At which uniaxial strain along z does the volume per atom of KTaO3 (cubic perovskite) equal 12.58 Å³, within 0.02 Å³? The question is answered by LDA calculations in the unnamed code. Calculations can be carried out only at the following settings: 0, +0.6, +1.2, +1.8 and +2.4 %.

A first calculation at 0 % gives a value of 12.34 Å³. At this stage the result was too low. It is known that stretching a crystal usually gives it more volume. Accordingly, the search moved to +1.2 %, where the calculated value was 12.49 Å³. Drawing a straight line through the two latest results gives about +1.92 % for the target. The run is made at +1.8 %, the nearest available setting, and yields 12.57 Å³. This result lies within the tolerance, and the search ended.